### Target change in volume per atom among point defects in crystals that contain sulfur

To identify which of 9 point defects in crystals that contain sulfur has a change in volume per atom of -3.634 %, within 0.200 %, candidates are calculated singly with PBEsol in VASP 6.6.1. Earlier calculations give the following values of distance to the site's neighbours for the candidates.

```
candidate   crystal structure                      defect  mean distance to neighbours (Å)
In4SeS3                    Pm   N-doped, cell of 32 atoms                           2.1267
Mg2CdSe2S              Cmc2_1                      25% As                           2.6085
Mg4HgS5                   R3m  Cl-doped, cell of 30 atoms                           2.7675
MgS                    P6_3mc  As-doped, cell of 48 atoms                           2.5871
ZrMoCS                  P-6m2                       25% P                           2.5275
Mg2Zn2Se3S               P3m1   P-doped, cell of 32 atoms                           2.4415
MgZn5Se3S3               P3m1  Al-doped, cell of 36 atoms                           2.3864
ZnAlGaS4                  I-4   B-doped, cell of 35 atoms                           1.9597
Mg3HgSe2S2               P3m1                      25% As                           2.6233
```

Among point defects in crystals that contain sulfur, those with a larger distance to the site's neighbours have mostly had a larger change in volume per atom in earlier results, and the search uses this as a guide.

First, Mg3HgSe2S2 with 25% As is calculated. Its change in volume per atom is -0.022 %.

The result is too high. The next candidate, N-doped In4SeS3, has a smaller distance to the site's neighbours (2.1267 Å) and gives -3.531 %.

This crystal therefore meets the criterion, and the search stops after two runs.